## A crystal with a set longitudinal speed of sound, sought among crystals that contain manganese

Which of 12 crystals that contain manganese has a longitudinal speed of sound of 5.80 km/s, to within 0.07 km/s? To answer this, the longitudinal speed of sound is calculated for one candidate at a time, with MACE-MPA-0 in MACE. The table below lists the volume per atom of each candidate, taken from earlier calculations.

| candidate | volume per atom (Å³) |
|---|---|
| ScMnAu4 (C2/m) | 18.1 |
| MgMnSe2 (R3m) | 26.8 |
| MnFe2Pd3 (Pmmm) | 14.4 |
| MnNiPt (P3m1) | 13.8 |
| MnFeS2O8 (C2/m) | 12.8 |
| MnSnN2 (C2/m) | 12.0 |
| CaMn4ZnSe8 (F-43m) | 23.7 |
| MnInCo2 (Heusler) | 13.7 |
| MnFe2Co (Imma) | 11.6 |
| NaMn2InTe4 (I-42m) | 35.7 |
| Mn2Fe3Ni4Pt (P4mm) | 12.4 |
| MnZn2Al2Ni3 (P4/mmm) | 12.4 |

For crystals that contain manganese, previous results indicate that the longitudinal speed of sound is mostly lower where the volume per atom is larger. The search makes use of this when choosing the next crystal.

1. For the first candidate, CaMn4ZnSe8, the longitudinal speed of sound comes out at 3.80 km/s.
2. As the result lies below the target, the next choice is MnFe2Co, with a smaller volume per atom of 11.6 Å³. It gives 5.80 km/s.

This is the crystal that was sought, so the search stops after two runs.